**Screening of films that contain gallium for a target ionisation energy**

This section describes a search among 13 films that contain gallium for an ionisation energy of 4.62 eV (tolerance 0.07 eV). Candidates were calculated sequentially with SCAN in VASP. The atomic positions and cell parameters used were those obtained from a previous PBEsol relaxation. The table below gives the band gap of each candidate, taken from earlier calculations.

| candidate | crystal structure | film | band gap (eV) |
|---|---|---|---|
| Al2Ga3Sb4As(010) | Cm | 8.6 Å | 0.807 |
| GaIn3N4(010) | Cm | 5.2 Å | 0.679 |
| GaPO4(100) | I-4 | 4.9 Å | 3.503 |
| GaAlN2(11-20) | P3m1 | 9.4 Å | 2.704 |
| LaGaO3(100) | – | 8 Å, O at the surface | 3.146 |
| Ga2Cu2Te3Se(110) | – | 8 Å, Se at the surface | 1.051 |
| Al2GaInP4(11-20) | P3m1 | 9.8 Å | 1.838 |
| Ga3Sb2As(100) | I-4m2 | 10.6 Å | 0.493 |
| AlGa2In2As5(010) | Cm | 8.2 Å | 1.349 |
| GaCuTe2(110) | – | 8 Å, Te at the surface | 0.940 |
| GaInAs2(11-20) | R3m | 8.3 Å | 1.248 |
| GaSb(110) | zinc blende | 8.6 Å | 0.558 |
| Ga5In3Sb2N10(11-20) | – | 8 Å, Sb at the surface | 1.577 |

For films that contain gallium, earlier calculations indicate that the ionisation energy is mostly higher where the band gap is larger. This relation informed the order in which candidates were examined. Starting with GaPO4(100), the calculated ionisation energy is 8.60 eV. This is too high, so a crystal with a smaller band gap was chosen next: GaSb(110), with a band gap of 0.558 eV. It gives 4.63 eV. This is the crystal sought, identified after two runs.